Task: find the biaxial strain in the (10-10) plane at which the Poisson's ratio of SiC (wurtzite) reaches 0.14, within 0.01. Each trial is a PBEsol calculation in Quantum ESPRESSO 7.5. Keep in mind that calculations are possible at 0, +1.5, +3 and +4.5 % only.

Starting at 0 %, the result is 0.18.

Since the starting setting was an extreme one and its result came out too high, the search can only move in one direction. Trying +3 % gives 0.13. The target of 0.14 is now met within the tolerance, and the search is complete.